A Young's modulus of 249.3 GPa, within 7.0 GPa, is the target for a search among 13 crystals of space group Cmmm. The calculations use PET-OMAD-S in UPET, one candidate after another.

From earlier calculations, the candidates have the following values of volume per atom:

\begin{tabular}{lr}
\hline
candidate & volume per atom (Å³) \\
\hline
Hf2AlGa & 18.1 \\
Mg4TeSeS2 & 20.3 \\
Al3Cu & 14.7 \\
K6BrCl5 & 26.8 \\
TiWO4 & 10.7 \\
SrCaCu4Si4 & 16.3 \\
TiMo3 & 15.3 \\
NbMo3 & 15.8 \\
TaMo3 & 15.8 \\
HfWS4 & 19.9 \\
V4C3O & 8.8 \\
VMo3 & 14.7 \\
Au7Pd & 16.6 \\
\hline
\end{tabular}

For crystals of space group Cmmm, earlier results link a larger volume per atom to a lower Young's modulus in most cases. The choice of the next candidate follows this trend.

For the first candidate, HfWS4, the Young's modulus comes out as 92.0 GPa. To raise the result, a crystal with a smaller volume per atom is taken: TiWO4 (10.7 Å³). Its result is 250.3 GPa. This crystal meets the target of 249.3 GPa within the tolerance and is the one that was looked for.